Finding the biaxial strain in the (0001) plane that gives Zn3TeS2 (P3m1) a set in-plane stress

The task is to set the biaxial strain in the (0001) plane so that the in-plane stress of Zn3TeS2 (P3m1) is 1.520 GPa, give or take 0.300 GPa. We use LDA calculations in VASP 6.6.1. Only the following settings are possible for the runs: -2, -1, +1 and +2 %.

At -2 %, the first run gives -3.026 GPa. The result was too low, so the setting had to change. From physics, more stretching needs more tensile stress. This points to -1 %, which gave -1.462 GPa. From the last two runs, a straight line puts the target near +0.9 %. We use +1 %, which is nearest. This gives 1.383 GPa. So the target of 1.520 GPa is met within the tolerance. It took three runs.